Tuning the work function of TaNb2N3 (R32) by thickness of a film with (10-10) faces

I searched for the thickness of a film with (10-10) faces that gave TaNb2N3 (R32) a work function of 4.223 eV within 0.008 eV, calculating each setting with r2SCAN in the unnamed code. The calculations could only be run at 4.4, 5.9, 7.4 and 8.9 Å.

The first run, at 7.4 Å, gave 4.202 eV. This was too low. With only one result I could not tell which way to move, so the second run was at 4.4 Å, giving 3.957 eV. The step had been in the wrong direction, so I turned around and ran 8.9 Å on the other side. That gave 4.221 eV. Since that was close enough to 4.223 eV, no further runs were needed.